Among 14 crystals that contain carbon, the aim is a density of 4.05 g/cm³ (tolerance 0.30 g/cm³). Candidates are calculated one by one using LDA in the unnamed code.

The mean atomic mass of each candidate is already known and listed below.

```json
[
  {"candidate": "Si4Ge2C", "structure": "Cm", "mean atomic mass (u)": 38.52},
  {"candidate": "Si3SnC4", "structure": "P-43m", "mean atomic mass (u)": 31.38},
  {"candidate": "SiC", "structure": "P6_3mc", "mean atomic mass (u)": 20.05},
  {"candidate": "Ti3SiC4", "structure": "P-43m", "mean atomic mass (u)": 27.47},
  {"candidate": "Nb4CN3", "structure": "P-6m2", "mean atomic mass (u)": 53.21},
  {"candidate": "TiFe2C", "structure": "Heusler", "mean atomic mass (u)": 42.89},
  {"candidate": "Ta4GeC3", "structure": "P-43m", "mean atomic mass (u)": 104.06},
  {"candidate": "VWCN", "structure": "Pmn2_1", "mean atomic mass (u)": 65.20},
  {"candidate": "Si7Ge3SnC5", "structure": "Cm", "mean atomic mass (u)": 37.08},
  {"candidate": "Si12Sn3C", "structure": "I-4m2", "mean atomic mass (u)": 44.07},
  {"candidate": "WSiC2", "structure": "P6_3mc", "mean atomic mass (u)": 58.99},
  {"candidate": "SiC", "structure": "wurtzite", "mean atomic mass (u)": 20.05},
  {"candidate": "Si7GeSnC7", "structure": "R3m", "mean atomic mass (u)": 29.50},
  {"candidate": "Sc4C3", "structure": "R-3m", "mean atomic mass (u)": 30.84}
]
```

Among crystals that contain carbon, previous calculations indicate that those with a higher mean atomic mass tend to have a higher density. The search uses this trend. The first candidate is Ta4GeC3, with a density of 11.09 g/cm³. The value is too high. Next comes Nb4CN3, with a lower mean atomic mass of 53.21 u, giving 8.29 g/cm³. Too high: the next candidate needs a lower mean atomic mass. SiC (wurtzite), at 20.05 u, yields 3.28 g/cm³. Drawing a straight line through the last two results suggests a mean atomic mass near 25.15 u. The nearest remaining candidate is Ti3SiC4 (27.47 u), giving 3.81 g/cm³. The search concludes with this crystal, which matches the target.